The aim is to find, among 9 crystals of three elements, one with a Young's modulus of 102.4 GPa, within 6.0 GPa. Candidates are calculated one by one with SevenNet-0 in SevenNet.

Earlier calculations give the mean nearest-neighbour distance of each candidate:

| candidate | mean nearest-neighbour distance (Å) |
|---|---|
| TiTaMo2 (Imm2) | 2.746 |
| Ni3RuSi4 (R3) | 2.376 |
| CoRu4Mo3 (C2) | 2.489 |
| Hg4TeSe3 (P3m1) | 2.729 |
| BaTiO2 (R3m) | 2.084 |
| SrCaBi (I4/mmm) | 3.279 |
| Zr6Ga2Ag (P-62m) | 2.912 |
| Si2N2O (Cmc2_1) | 1.678 |
| NbSiC2 (P6_3mc) | 1.934 |

Among crystals of three elements, a larger mean nearest-neighbour distance has mostly gone with a lower Young's modulus in earlier results. The choice follows this trend.

The first candidate is Zr6Ga2Ag, with a Young's modulus of 32.2 GPa.

The last result is too low. A smaller mean nearest-neighbour distance points to Ni3RuSi4 (2.376 Å), which gives 96.4 GPa.

A match. Search finished after two runs.